### The biaxial strain in the (001) plane at which NiIrSiGe (Pm) reaches the target density

This search looks for the biaxial strain in the (001) plane at which the density of NiIrSiGe (Pm) equals 10.803 g/cm³, with a tolerance of 0.020 g/cm³. The calculations are done with PET-MAD-S 1.6 in UPET 0.3.1. Runs can be performed at -2.25, -1.5, -0.75 and 0 % and at no other settings.

At −2.25 %, the starting point, the result is 10.836 g/cm³. So far the result is too high. It is known that stretching a crystal usually lowers its density. The search therefore moves to −0.75 %, which gives 10.669 g/cm³. Between −2.25 % and −0.75 % the value crosses the target. A run at −1.5 %, within that interval, gives 10.752 g/cm³. No setting meets the tolerance. The target of 10.803 g/cm³ lies between the results for −2.25 % and −1.5 %, which are neighbouring settings, but neither result is close enough. The closer is −2.25 %, with 10.836 g/cm³. A straight line between the two results reaches the target at about −1.96 %.